We want to find the thickness of a film with (110) faces at which TaW (CsCl type) has a density of states near the Fermi level of 1.24 states/eV per atom, with a tolerance of 0.02 states/eV per atom. To do this, we run r2SCAN calculations in GPAW at several settings. Keep in mind that a different method, PBE, was used to relax the crystal structures before these calculations were done. Only a fixed set of settings is available for the runs, namely 4.6, 6.9, 9.2 and 11.5 Å.

To start, we try 6.9 Å, which gives 0.88 states/eV per atom.
That is lower than we want. One run alone does not show which way the setting should change, so a second run follows at 9.2 Å, giving 0.81 states/eV per atom.
The change went in the wrong direction, so the next run is at 4.6 Å, on the opposite side, giving 1.25 states/eV per atom.
This result meets the target within the tolerance, so we stopped the search at this point.

The next table gathers the runs from this section in the sequence in which they were done.

```
thickness (Å)  DOS within 0.2 eV of the Fermi level (states/eV per atom)
6.9                                                                 0.88
9.2                                                                 0.81
4.6                                                                 1.25
```